**Target c-axis Drude plasma energy of IrO2 (rutile) and the biaxial strain in the (001) plane that yields it**

Using the unnamed code with PBEsol, we locate the biaxial strain in the (001) plane at which IrO2 (rutile) reaches a c-axis Drude plasma energy of 3.495 eV to within 0.020 eV. The available settings are limited to -2.4, -1.2, 0, +1.2 and +2.4 %.

We start at 0 % and obtain 3.280 eV.

Since one run alone does not reveal the direction and the value is too low, we try −2.4 % next and obtain 3.494 eV.

The result meets the target of 3.495 eV within the tolerance, so the search stops after two runs.